We want the biaxial strain in the (100) plane at which MgTi2O5 (Cmcm) has a volume per atom of 11.798 Å³. A deviation of up to 0.030 Å³ is acceptable. The calculations use rigid-ion Morse in LAMMPS. Runs are possible only at the settings -2, -1, 0, +1 and +2 %.

A first calculation at 0 % yields 11.650 Å³. The value so far is too low. We know that stretching a crystal usually gives it more volume. This tells us which side to search. The next setting is +2 %, and it gives 11.942 Å³. A straight line through the last two runs reaches the target at about +1.0 %. The nearest available setting is +1 %. It gives 11.794 Å³. This lies within the tolerance, so we are done.